### A wanted energy above the undeformed crystal for Mo (bcc): finding the right isotropic strain

In this example, the isotropic strain is sought at which the energy above the undeformed crystal of Mo (bcc) reaches 114 meV/atom, within 6 meV/atom. The question is answered by calculations with r2SCAN in the unnamed code. Runs are restricted to a fixed set of settings, namely -3, -2.5, -2, -1.5, -1 and -0.5 %.

The first run is made at -2 %, and a value of 51 meV/atom is obtained.

A value that is too low has been obtained. As the energy rises as the crystal is deformed further, the next run is made at -3 %. This run yields 118 meV/atom.

The difference from the target, 114 meV/atom, is now within the tolerance, so the search can be ended.